## Screening crystals that contain aluminium by band gap

Which of these 15 crystals that contain aluminium has a band gap of 0.960 eV, within 0.080 eV? We find out by running r2SCAN in GPAW on one candidate at a time. Here is the formation energy for each candidate, taken from earlier calculations.

| candidate | formation energy (eV/atom) |
|---|---|
| YAl3O6 (R3) | -3.342 |
| Al4SbAs2P (P3m1) | -0.521 |
| Al4Co2Ni (Cm) | -0.429 |
| Ti3AlC2 (P6_3/mmc) | -0.915 |
| AlCdS2Cl (P2/m) | -0.954 |
| AlGaCu10Hg4 (Cmmm) | 0.037 |
| TiAl3 (Pmm2) | -0.266 |
| Al5AsP4 (Cm) | -0.728 |
| Al2InAs3 (P3m1) | -0.532 |
| Al3Ga3In2As8 (C2) | -0.488 |
| TiAlNiRu (P4mm) | -0.708 |
| AlGa4Sb5 (Imm2) | -0.251 |
| Al3In3P2N4 (P3m1) | -0.460 |
| YAl3InN5 (Imm2) | -1.015 |
| TiAl (Cmcm) | -0.400 |

We lean on a trend from earlier results. In crystals that contain aluminium, the ones with a higher formation energy mostly show a smaller band gap, and that tells us where to look.

We begin with YAl3InN5 and get 1.897 eV.

That is too high, so we pick a crystal with a higher formation energy: Al4SbAs2P, at -0.521 eV/atom, which gives 0.928 eV.

That is the one we want, so we stop the search after two runs.